For YScAlN3 (Amm2), we seek the pressure that yields a band gap of 0.725 eV to within 0.004 eV, by means of r2SCAN calculations in VASP. The search is restricted to the discrete settings 0, 4, 8 and 12 GPa.

An initial run at 4 GPa yields 0.775 eV. The value is too high. Since one run alone does not show which way to proceed, a further run is made at 12 GPa, which yields 0.725 eV. The target is reproduced within the tolerance, and the search terminates at this point.